One candidate at a time, r2SCAN calculations in GPAW give the effective electron mass of 11 crystals that contain calcium, with the aim of reaching 0.653 mₑ within 0.020 mₑ.

Values of the minimum direct gap for all candidates come from earlier calculations and are shown here.

```
candidate,structure,minimum direct gap (eV)
BaCaZrHfO6,F-43m,3.98
CaMg2As2,P-3m1,2.33
Ca3SiO,Imma,0.35
CsCaIBr2,P4/mmm,5.02
Ca6Sb3Br2Cl,P31m,1.89
CaMg2CdSe4,Cm,2.52
Ca2PBr,P-6m2,1.78
Ca3AsI3,Pm-3m,1.68
CaCl2,Pnnm,6.03
Ca2AsF,P-3m1,0.35
CaCdPF,P4/nmm,1.61
```

Among crystals that contain calcium, a larger minimum direct gap has mostly gone with a larger effective electron mass in earlier results, and the search uses this as a guide. Starting with CaCdPF, the calculation gives 0.259 mₑ. With the value too low, a candidate with a larger minimum direct gap follows. CsCaIBr2, whose minimum direct gap is 5.02 eV, gives 0.657 mₑ. With this, the search has found the crystal it was looking for after two runs.